The task is to find the share of N replaced by C that gives YAl2InN4 (P-42m) a lattice parameter a of 4.7715 Å, to within 0.0020 Å. The lattice parameter a is calculated with PET-OMat-S in UPET. The settings open to calculation are 0, 6.25, 12.5 and 25 %.

Starting at 12.5 %, we obtain 4.7519 Å. This is too low. One run does not show which way to go, so a second run follows at 6.25 %. It gives 4.7386 Å. A straight line through the last two runs reaches the target at about 21.7 %. The nearest available setting is 25 %, and it gives 4.7710 Å. With this result the target is met within the tolerance. In total the search took three runs.